### Searching crystals that contain calcium for a chosen formation energy

Which of 12 crystals that contain calcium had a formation energy of -1.396 eV/atom, within 0.100 eV/atom? The formation energy was calculated for one candidate at a time with TPSS in VASP. Below are the candidates together with their volume per atom, as found in earlier calculations.

| candidate | structure | volume per atom (Å³) |
|---|---|---|
| KCaNbWO6 | F-43m | 12.8 |
| CaMoO4 | I4_1/amd | 15.3 |
| Ba2CaN2 | I4/mmm | 25.8 |
| BaCaZr2O6 | Amm2 | 14.6 |
| CaGa2 | P6/mmm | 22.7 |
| Ca2HfPbO6 | P4/mmm | 14.4 |
| Cs2CaV4O12 | P4/mmm | 18.2 |
| Ca2ScTaO6 | Fm-3m | 13.1 |
| BaCaSn2O6 | Amm2 | 13.9 |
| CaSiAs2 | I-42d | 24.1 |
| Ca3TeC | Pm-3m | 25.5 |
| Ca3GaO | Pm-3m | 22.1 |

Among crystals that contain calcium, a larger volume per atom had mostly gone together with a higher formation energy in earlier results. The search made use of this.

1. The first candidate was CaMoO4, with a formation energy of -2.495 eV/atom.
2. The value was too low, pointing to a larger volume per atom. The next candidate, Ca3GaO with 22.1 Å³, gave -1.407 eV/atom.

This was the crystal in question, since its value lay within the tolerance of the target.